### Target band gap for PbTiO3 (cubic perovskite): a scan over pressure

We seek the pressure for which the band gap of PbTiO3 (cubic perovskite) equals 1.627 eV within 0.005 eV. The calculations are done with PBE using Quantum ESPRESSO. Only the settings 0, 4, 8, 12 and 16 GPa were available for the runs.

The starting point is 0 GPa. It gives 1.665 eV. Since the first setting lies at one end of the range, a result that is too high leaves only one side open. The search moves to 8 GPa. This run gives 1.613 eV. The last two runs suggest, on a straight line, a setting of about 5.8 GPa. The closest available choice is 4 GPa, which gives 1.639 eV. Between 4 GPa and 8 GPa there is no further setting to try. The target of 1.627 eV falls between their results, yet neither is close enough. Of the two, 4 GPa comes closest with 1.639 eV. A straight line through both results crosses the target at roughly 5.8 GPa.